The task is to find the thickness of a film with (11-20) faces giving TaN (WC type) a density of states near the Fermi level of 0.541 states/eV per atom, to within 0.007 states/eV per atom. Runs are done with PBE in VASP. Only the settings 5.9, 7.4, 8.9 and 10.3 Å are available for runs.

The first run, at 10.3 Å, gives 0.432 states/eV per atom.

Since the first run, at an extreme setting, came out too low, settings on only one side are left. Next: 7.4 Å, giving 0.542 states/eV per atom. That lies within tolerance of the target of 0.541 states/eV per atom. The search ends after two runs.